**Which thickness of a film with (110) faces brings CoSi2 (fluorite) to the wanted surface energy**

Here is how I looked for the thickness of a film with (110) faces that brings the surface energy of CoSi2 (fluorite) to 1.965 J/m², within 0.006 J/m². All runs used PBEsol in Quantum ESPRESSO. For the setting itself, the options are limited to 3.8, 5.6, 7.5 and 9.4 Å.

Starting at 3.8 Å, the calculation gave 1.877 J/m². After the first result came back too low at an end of the range, the search could only go one way. 7.5 Å was next in line and returned 1.990 J/m². The target lies between the results at 3.8 Å and 7.5 Å, so I tried 5.6 Å, which lies between them. It gave 1.962 J/m². Since that falls inside the tolerance, no further runs were needed. In total it took three runs.